Among 11 films with (0001) faces, we want one whose ionisation energy is 6.47 eV, within 0.20 eV. The ionisation energy is calculated for each candidate in turn, with r2SCAN in GPAW 26.7.0. Here is the band gap of each candidate, taken from earlier calculations:

| candidate | crystal structure | film | band gap (eV) |
|---|---|---|---|
| GaP(0001) | R-3m | 6.4 Å | 2.219 |
| SnO2(0001) | P3_221 | 10.4 Å | 2.320 |
| Si2Ge2Cl(0001) | – | 13 Å, H-capped, Cl at the surface | 0.736 |
| Na3Sb(0001) | P6_3/mmc | 9.5 Å | 1.046 |
| SiGe(0001) | P-6m2 | 19.4 Å, H-capped | 0.771 |
| Na3Bi(0001) | P6_3/mmc | 4.8 Å | 0.570 |
| BeF2(0001) | P3_121 | 10.6 Å | 7.847 |
| HfC(0001) | P6_3/mmc | 11.6 Å | 0.521 |
| Lu2S3(0001) | R-3c | 9.0 Å | 2.927 |
| In2O3(0001) | R-3c | 9.8 Å | 1.918 |
| Sn3N4(0001) | P6_3/m | 3.4 Å | 1.551 |

Earlier work on films with (0001) faces gives a useful rule of thumb: larger band gap, mostly higher ionisation energy. That is what steers the next pick. Our first run is on Lu2S3(0001), which gives 7.44 eV. The result is above target, so a smaller band gap is called for. In2O3(0001) has 1.918 eV and comes out at 6.54 eV. This crystal fits the requirement, which wraps up the search after two runs.